Find the share of In replaced by Sc for which the lattice parameter a of InN (zinc blende) equals 5.0084 Å, within 0.0060 Å. The calculations use r2SCAN and run in VASP. Only the following settings can be computed: 0, 25, 50, 75 and 100 %.

We start at 50 %. The result is 4.9406 Å. Too low. With one point we cannot tell which way to move. So we try 25 %. The result is 4.9717 Å. We moved in the right direction but fell short. We go on to 0 %. The result is 5.0048 Å. The target of 5.0084 Å is reached within the tolerance. The search ends after three runs.